Calculations with PET-OMAD-S in UPET were used to find the pressure at which K2InBiI6 (Fm-3m) has a density of 4.791 g/cm³, within 0.040 g/cm³. Only the settings 0, 1.5, 3 and 4.5 GPa can be computed.

A first calculation at 0 GPa yielded 4.163 g/cm³.
So far the result is too low. It is known that pressure raises the density. The search therefore moves to 1.5 GPa. There the value is 4.549 g/cm³.
A linear estimate from the last two runs places the target near 2.4 GPa. We used the nearest available setting, 3 GPa, and obtained 4.809 g/cm³.
This meets the tolerance. In total, the search required three runs.